The task is to find the pressure at which Ga3Au (Pm-3n) has a density of 10.6 g/cm³, to within 0.1 g/cm³. The calculations use r2SCAN in VASP. The choice of settings is limited to 0, 2.5, 5 and 10 GPa.

At 0 GPa, the first calculation yields 9.6 g/cm³. It is known that pressure raises the density. The value so far is too low, so the next run uses 2.5 GPa, with a result of 9.9 g/cm³.

From the last two runs, a linear estimate gives roughly 8.3 GPa. The nearest setting is 10 GPa, with a result of 10.6 g/cm³. The deviation from the target of 10.6 g/cm³ is within the tolerance, so no further runs are needed.